### Screening crystals that contain sulfur for a given volume per atom

The goal is a crystal with a volume per atom of 21.73 Å³. A deviation of up to 0.40 Å³ is accepted. There are 11 crystals that contain sulfur to choose from. We calculate them one by one with r2SCAN in GPAW 26.7.0.

The table below gives the known mean atomic mass of each candidate.

```
candidate,mean atomic mass (u)
TiPbS3 (cubic perovskite),70
Hg3TeSeS (P3m1),140
AlCuTeS (P-4),63
InTlS2 (P6_3/mmc),96
Sn4Te2SeS (C2/m),105
TiCu4GeSe3S3 (Cm),59
VS (WC type),42
Zn2CdS3 (I-4m2),57
Ba2SO (Pmma),81
KS3Br (R3m),43
Zn3CdTe2S2 (P3m1),78
```

Earlier results for crystals that contain sulfur show that those with a higher mean atomic mass mostly have a larger volume per atom. This guides the choice of candidate.

For Ba2SO, the first candidate, the volume per atom is 26.51 Å³. The value exceeds the target. A lower mean atomic mass is called for. Zn2CdS3 has 57 u and gives 21.25 Å³. A linear estimate from the last two results points to a mean atomic mass near 59 u. The closest remaining candidate is TiCu4GeSe3S3 (59 u). Its result is 19.98 Å³. The calculation for TiCu4GeSe3S3 moved away from the target. So the rule based on the mean atomic mass does not always hold. The search proceeds. Since the result is too low, TiPbS3 comes next. Its mean atomic mass of 70 u is higher. The calculation gives 21.56 Å³. This crystal meets the target of 21.73 Å³. No more candidates need testing.